Calculations with PBEsol in VASP 6.6.1 serve to establish the pressure at which NaCNO (R3m) attains a density of 2.22 g/cm³, within 0.03 g/cm³. The available runs are restricted to the settings 0, 2.5, 5, 7.5 and 10 GPa.

A first calculation at 0 GPa gives 1.90 g/cm³. As the current value is too low and pressure raises the density, the search moves to 5 GPa. The result there is 2.20 g/cm³. The result agrees with the target of 2.22 g/cm³ within the tolerance, so no further run is needed.